Search among crystals that contain selenium for a target band gap

Which of 11 crystals that contain selenium has a band gap of 1.685 eV, within 0.070 eV? The band gap is calculated for one candidate at a time, with HSE06 in VASP. Prior to these calculations, all structures were relaxed with PBE. Known values of the mean atomic mass for the candidates are given in the following table.

```
candidate,structure,mean atomic mass (u)
Pb4Te2SeS,C2,149
Cd2PbSe3,P-3m1,111
Zn5TeSe2S2,I-4m2,68
SrMgTeSe,R3m,80
Cd2TeSe,R3m,108
MnCu2SnSe4,Amm2,77
ZnBe2Cd3Se5S,P3m1,71
Li2Al2SeS3,Pm,30
CdSe,P6_3/mmc,96
Cd4TeSeS2,P3m1,90
Pb4TeSe3,Pm-3m,149
```

Earlier results for crystals that contain selenium show that those with a higher mean atomic mass mostly have a smaller band gap. This was used to guide the choice of candidates.

The search begins with CdSe, which gives 1.204 eV. The last value lies below the target. Moving to a lower mean atomic mass, MnCu2SnSe4 (77 u) is calculated, and 0.000 eV is obtained. For MnCu2SnSe4, the value moves away from the target, which shows that the mean atomic mass is not the only factor. The search is continued nonetheless. A crystal with a lower mean atomic mass is required, as the last value is too low. Zn5TeSe2S2, whose mean atomic mass is 68 u, yields 2.040 eV. A straight line through the last two results puts the target at a mean atomic mass of about 70 u. Of the remaining candidates, ZnBe2Cd3Se5S comes closest with 71 u, and it gives 1.669 eV. The target of 1.685 eV is matched within the tolerance by this crystal, and the search was closed after four runs.